## Which of the crystals that contain strontium reaches a wanted transverse speed of sound

Using PBEsol in GPAW 26.7.0, I calculate the transverse speed of sound of 12 crystals that contain strontium one at a time until one gives 2.5 km/s within 0.1 km/s. For all candidates, the mean atomic mass is known in advance:

| candidate | structure | mean atomic mass (u) |
|---|---|---|
| Sr2PCl | R-3m | 60.4 |
| SrGaGeH | P3m1 | 57.7 |
| SrMgSi | P4/nmm | 46.7 |
| SrGa2 | P6/mmm | 75.7 |
| SrHf2PbO6 | P4/mmm | 74.8 |
| Sr2ZrHfO6 | P4/mmm | 54.1 |
| Sr2SeS | P4/mmm | 71.6 |
| BaSr | CsCl type | 112.5 |
| SrPb3F8 | Pm-3m | 71.8 |
| SrTi2PbO6 | Pmm2 | 48.7 |
| SrBr2 | fluorite | 82.5 |
| Sr2YFeO6 | Fm-3m | 41.6 |

I chose candidates with this in mind: among crystals that contain strontium, earlier results show that the transverse speed of sound is mostly lower where the mean atomic mass is higher. I start with Sr2YFeO6, whose transverse speed of sound comes out at 3.4 km/s. The result is too high. I move to a higher mean atomic mass and try Sr2PCl (60.4 u), which gives 2.5 km/s. This is the crystal I was looking for.